The question was what biaxial strain in the (001) plane brings the mean nearest-neighbour distance of Si7Sn9 (Cm) to 2.598 Å, give or take 0.002 Å. I searched for the answer with PBEsol in VASP. Runs are possible only at 0, +1.2, +2.4 and +3.6 %.

The first calculation was at 0 %. It came out at 2.564 Å. The last result was too low, and since stretching a crystal usually moves its atoms apart, +1.2 % was the sensible next setting. That run gave 2.575 Å. A linear estimate from the two latest runs gives about +3.7 %. The nearest available setting is +3.6 %, and there the result was 2.597 Å. This is close enough to 2.598 Å, and the search ended with that run.

The table below collects the runs described above, in the order in which I made them.

| strain (%) | mean nearest-neighbour distance (Å) |
|---|---|
| 0 | 2.564 |
| 1.2 | 2.575 |
| 3.6 | 2.597 |